For Mo2Si5C7 (R3m), the biaxial strain in the (0001) plane that brings the volume per atom to 11.213 Å³ within 0.030 Å³ was sought through calculations with PET-OMAD-S in UPET 0.3.1. No settings other than 0, +1, +2 and +3 % can be used in the calculations.

A first run was made at +3 % and gave 11.450 Å³. The result up to this point was too high. This, together with the fact that stretching a crystal usually gives it more volume, led to +1 % being calculated next, and 11.128 Å³ was obtained. The results at +1 % and +3 % bracket the target. At +2 %, between them, 11.286 Å³ was obtained. No setting was found to meet the target. Results for +1 % and +2 %, which are adjacent among the available settings, enclose 11.213 Å³, yet both lie outside the tolerance. Linear interpolation places the target near +1.5 %. The closest result, 11.286 Å³, was obtained for +2 %.